This memo describes a search for the pressure at which CsYTi2O6 (P4/mmm) has a lattice parameter a of 3.9200 Å, within 0.0040 Å. Each run is a calculation with PBE in VASP 6.6.1. The available settings are limited to 0, 2.5, 5, 7.5 and 10 GPa, and no runs are possible between or beyond them.

The first run, at 0 GPa, gives 3.9965 Å.

The value so far is too high. Since pressure usually shortens the lattice parameters, the next run moves to 5 GPa, which gives 3.9554 Å.

A straight line through the last two runs reaches the target at about 9.3 GPa. The nearest available setting is 10 GPa, which gives 3.9193 Å.

The value falls within the tolerance of the target, which completes the search in three runs.